I looked for the share of Ge replaced by Si at which the density of Ge (diamond) hits 2.88 g/cm³ (tolerance 0.10 g/cm³), using GFN1-xTB in tblite. Runs are only available at 0, 12.5, 62.5 and 75 %.

First run at 62.5 %, result 3.26 g/cm³. Too high. With one point the direction is unclear, so a second run at 12.5 % gives 4.64 g/cm³. A straight line through the last two runs reaches the target at about 76 %. The nearest available setting is 75 %, which gives 2.89 g/cm³. Close enough to 2.88 g/cm³, so that ends the search after three runs.

All runs, in the order they were made:

```
share replaced (%)  density (g/cm³)
62.5                           3.26
12.5                           4.64
75                             2.89
```